## Data for GaInS2 (P6_3mc): density against biaxial strain in the (0001) plane

For GaInS2 (P6_3mc), the biaxial strain in the (0001) plane is to be found at which the density equals 4.16 g/cm³ to within 0.01 g/cm³. The question is answered by calculations with PBE+D3(BJ), using VASP 6.6.1. No settings other than -1.5, 0, +1.5 and +3 % were considered in the calculations.

The value obtained in the first run, at -1.5 %, is 4.44 g/cm³.

The next run used +1.5 %, which gave 4.25 g/cm³. This setting was chosen on the side indicated by physics, since stretching a crystal usually lowers its density and the preceding value was too high.

The target is estimated at about +2.9 % by a straight line through the two latest runs. The nearest setting that can be used is +3 %, and it gives 4.17 g/cm³.

The target 4.16 g/cm³ is thereby reached within the tolerance, and no further runs were made.